## Search over pressure for a chosen lattice thermal conductivity at 300 K of K2SiF6 (Fm-3m)

The question was at which pressure the lattice thermal conductivity at 300 K of K2SiF6 (Fm-3m) would be 2.2 W/(m K), with a tolerance of 0.2 W/(m K). It was answered by runs with PBEsol in VASP. The runs were restricted to the following settings: 3, 6, 9 and 12 GPa.

The search began at 12 GPa, where the calculation gave 5.4 W/(m K). The value from the first run was too high, and that run had already used a setting at the limit of the range. This left settings on one side only. The run with 9 GPa gave 4.3 W/(m K).

From the last two runs, a linear estimate placed the target at roughly 3.3 GPa. The nearest setting available was 3 GPa, which gave 2.2 W/(m K). With this value inside the tolerance, the search was complete after three runs.

The runs described above are listed below in the order in which they were made.

| pressure (GPa) | lattice thermal conductivity at 300 K (W/(m K)) |
|---|---|
| 12 | 5.4 |
| 9 | 4.3 |
| 3 | 2.2 |